Among 13 crystals of two elements, one with a maximum zone-centre phonon frequency without LO shift of 704.64 cm⁻¹ within 20.00 cm⁻¹ is sought. The calculations use revPBE in Quantum ESPRESSO 7.5, one candidate at a time.

Listed here is mean nearest-neighbour distance for the candidates, as found in earlier calculations.

| candidate | structure | mean nearest-neighbour distance (Å) |
|---|---|---|
| AlN | wurtzite | 1.909 |
| SnO2 | rutile | 2.097 |
| LuTe | rock salt | 3.034 |
| HfC | rock salt | 2.334 |
| HfN | rock salt | 2.279 |
| InAs | zinc blende | 2.699 |
| InSb | wurtzite | 2.903 |
| SiC | wurtzite | 1.895 |
| YBi | rock salt | 3.185 |
| MgAu | CsCl type | 2.885 |
| LaBi | rock salt | 3.350 |
| AlSb | wurtzite | 2.704 |
| HfC | zinc blende | 2.201 |

Guiding the choice is a rule from earlier results for crystals of two elements: as mean nearest-neighbour distance rises, maximum zone-centre phonon frequency without LO shift mostly falls.

The first candidate is InAs, with a maximum zone-centre phonon frequency without LO shift of 194.13 cm⁻¹.

Since the result is too low, SiC is chosen next for its smaller mean nearest-neighbour distance of 1.895 Å, and it gives 816.16 cm⁻¹.

From the last two results, a straight line points to a mean nearest-neighbour distance of about 2.039 Å. Closest to that is SnO2, with 2.097 Å, which gives 695.13 cm⁻¹.

The search is complete after three runs, since this crystal meets the target.